### Biaxial strain in the (0001) plane needed for a given in-plane stress in TiHgB2O6 (R-3)

We search for the biaxial strain in the (0001) plane that brings the in-plane stress of TiHgB2O6 (R-3) to 3.992 GPa. The tolerance is 0.400 GPa. All runs use MACE-MPA-0 in MACE. We can run at -1.5, -0.75, +0.75 and +1.5 %. No other settings are possible.

The search begins with a run at +0.75 %, which gives 2.040 GPa. So far the result is too low. Since more stretching needs more tensile stress, the next run uses +1.5 %. The result is 4.068 GPa. This falls within the tolerance of the target value, 3.992 GPa. The search ends after two runs.